# Si (I-43m): volume per atom against strain along [001] under uniaxial stress

For Si (I-43m), the volume per atom depends on the strain along [001] under uniaxial stress. This search finds the strain along [001] under uniaxial stress that gives a volume per atom of 22.79 Å³, within 0.02 Å³. The calculations are done with SevenNet-l3i5 in SevenNet. Calculations are restricted to the settings 0, +1.2, +2.4 and +3.6 %.

A first calculation is made at 0 %. It returns 22.56 Å³. The value so far is too low. Since stretching a crystal usually gives it more volume, the next setting is taken from the side this points to. That setting is +2.4 %. It gives 22.78 Å³. The result matches the target of 22.79 Å³ within the tolerance. No further runs are needed.